Locating a prescribed refractive index among crystals that contain oxygen

Of 9 crystals that contain oxygen, one with a refractive index of 2.313, within 0.030, is sought. Each candidate is calculated in turn with LDA in the unnamed code. Before these calculations, the structures had been relaxed with PBEsol. Earlier calculations give the following values of minimum direct gap for the candidates.

| candidate | structure | minimum direct gap (eV) |
|---|---|---|
| Sr3V2O8 | R-3m | 3.74 |
| SiO2 | Pbcn | 5.62 |
| MgZnO2 | R-3m | 2.25 |
| TiO2 | Pbcn | 2.65 |
| Ba3BPO3 | P6_3/mmc | 1.58 |
| Li2TaNbO6 | R3 | 3.51 |
| SiO2 | P4_12_12 | 5.36 |
| SrTiO3 | Amm2 | 2.22 |
| CaZnC2O6 | R-3 | 4.90 |

Among crystals that contain oxygen, a larger minimum direct gap has mostly gone with a lower refractive index in earlier results. The choice of candidate follows this trend.

Run 1, TiO2: 2.744. Too high, so a crystal with a larger minimum direct gap is next: Sr3V2O8, with minimum direct gap 3.74 eV. It gives 1.981. The linear estimate for the minimum direct gap is about 3.27 eV, and of the remaining candidates Li2TaNbO6 comes nearest, with 3.51 eV. It gives 2.316. This meets the target of 2.313, so the search ends with this crystal.